Finding the share of Hf replaced by Nb that gives HfC (rock salt) a chosen transverse speed of sound

Target: a transverse speed of sound of 4.124 km/s ± 0.050 km/s for HfC (rock salt). Setting varied: share of Hf replaced by Nb. Method: PBEsol, run in Quantum ESPRESSO. Only the settings 0, 25, 50 and 75 % are available for runs.

The search starts at 50 %, which gives 4.460 km/s. The result exceeds the target. A second run, at 25 %, shows the direction and gives 4.133 km/s. The target 4.124 km/s is met within the tolerance, and the search ends.